This section finds the share of As replaced by Sb at which the band gap of Al7As4P3 (C2) comes to 1.810 eV, within 0.020 eV, using calculations with HSE06@PBE in GPAW. Structural relaxation was done beforehand with PBE, a different method from that of the calculations themselves. Calculations are available only at 0, 25, 50, 75 and 100 %.

The search begins at 100 %, which gives 1.755 eV. At the first setting, which lies at the edge of the range, the value was too low. The search continues on the only side left, with 50 %, and the result is 1.912 eV. On a straight line through the last two runs, the target falls at roughly 82 %. The next run is therefore at 75 %, which gives 1.798 eV. The target is reached within the tolerance, and the search finishes here.

For reference, the runs are summarized below in the order in which they were performed.

| share replaced (%) | band gap (eV) |
|---|---|
| 100 | 1.755 |
| 50 | 1.912 |
| 75 | 1.798 |